Calculations with PBE, run in VASP, are made one candidate at a time to find which of 14 crystals of space group Pm-3m that contain carbon reaches an elastic constant C44 of 95.0 GPa, within 6.0 GPa. For each candidate, the formation energy is already available from earlier calculations.

\begin{tabular}{lr}
\hline
candidate & formation energy (eV/atom) \\
\hline
Ni3HgC & 0.09 \\
La3AlC & -0.22 \\
HfTa3C4 & -0.75 \\
La3InC & -0.36 \\
LiNi3C & -0.09 \\
Sc3GaC & -0.70 \\
Ta3MoC4 & -0.45 \\
Fe4C & 0.10 \\
Sc3InC & -0.70 \\
GaFe3C & -0.09 \\
Nb4C3N & -0.73 \\
Ti3TaC4 & -0.89 \\
Y3PbC & -0.61 \\
Ti4CN3 & -1.55 \\
\hline
\end{tabular}

The choice here is guided by earlier results for crystals of space group Pm-3m that contain carbon: a higher formation energy mostly comes with a lower elastic constant C44.

1. First in line is Ti3TaC4, with a calculated value of 183.2 GPa.
2. Since the value is too high, we turn to La3AlC, with a higher formation energy of −0.22 eV/atom. The result is 33.7 GPa.
3. A linear estimate based on the last two results points to a formation energy of about −0.49 eV/atom, and Ta3MoC4, the nearest remaining candidate at −0.45 eV/atom, yields 171.6 GPa.
4. A linear estimate from the last two results places the target near a formation energy of −0.32 eV/atom. The closest remaining candidate is La3InC (−0.36 eV/atom), which yields 35.8 GPa.

No match was found. The expected formation energy lies between −0.45 eV/atom and −0.36 eV/atom, based on the results collected and on the rule that steered the search. None of the candidates not yet tried falls inside this interval. The one that came closest was La3InC, with 35.8 GPa.